I want to find the thickness of a film with (010) faces at which the minimum direct gap of Hg2SeS (Cm) reaches 1.2 eV, within 0.1 eV, using PBEsol calculations in VASP. Runs are possible at 4.3, 6.4, 8.5 and 10.6 Å and at no other setting.

Starting at 10.6 Å, I get 0.7 eV.

My starting point was already at the end of the range, and the result there was too low. That leaves only one direction to go, so the next run was 8.5 Å, which gave 0.9 eV.

Closer, but not there yet. Going further in the same direction, 6.4 Å gives 1.2 eV.

This is within tolerance, so the search ends after three runs.

The table below collects the runs from this entry in the order I ran them.

```
thickness (Å)  minimum direct gap (eV)
10.6                               0.7
8.5                                0.9
6.4                                1.2
```